A worked example: screening crystals that contain germanium by density of states near the Fermi level

Which of these 11 crystals that contain germanium has a density of states near the Fermi level of 0.24 states/eV per atom, to within 0.02 states/eV per atom? To find out, we calculate the density of states near the Fermi level for one candidate at a time, using LDA in Quantum ESPRESSO. The crystal structures used here were relaxed beforehand with a different method, rev-vdW-DF2. The following table gives the mean atomic mass of each candidate. These values are known before the search begins.

```
candidate          mean atomic mass (u)
Si3GeSn2C4 (R3m)                  44.23
HfSi4Ge2C3 (R3m)                  47.21
HgGe2SnTe5 (P3m1)                122.51
Ga2Ge2Se5 (P-3m1)                 75.51
PtGeSb2Te5 (P3m1)                127.69
Si3Ge2SnC2 (P3m1)                 46.53
GeSn2C (P-6m2)                    80.52
Si3Ge2C5 (R3m)                    28.96
GePb2C2 (R3m)                    102.21
SnGeSiC (R3m)                     57.86
GePb (R-3m)                      139.91
```

Earlier calculations on crystals that contain germanium show a trend that guides our choice: crystals of this kind with a higher mean atomic mass mostly have a higher density of states near the Fermi level.

1. To begin, we calculate HgGe2SnTe5 and obtain a density of states near the Fermi level of 0.58 states/eV per atom.
2. The result is above the target. Moving to a lower mean atomic mass leads to HfSi4Ge2C3, whose mean atomic mass is 47.21 u. The calculation gives 0.32 states/eV per atom.
3. To bring the value down, a crystal with a lower mean atomic mass is needed. Si3Ge2C5, with a mean atomic mass of 28.96 u, gives 0.13 states/eV per atom.
4. A linear estimate from the last two results suggests a mean atomic mass of about 39.53 u. Among the crystals still left, Si3GeSn2C4 is nearest, at 44.23 u. Its result is 0.18 states/eV per atom.
5. Too low, so next comes Si3Ge2SnC2 with a higher mean atomic mass of 46.53 u, giving 0.19 states/eV per atom.

The search has now run its course without finding the crystal it was looking for. Based on the results and the rule we followed, the mean atomic mass of that crystal should lie between 46.53 u and 47.21 u. The remaining candidates all lie outside this range. For reference, the closest result was that of Si3Ge2SnC2, at 0.19 states/eV per atom.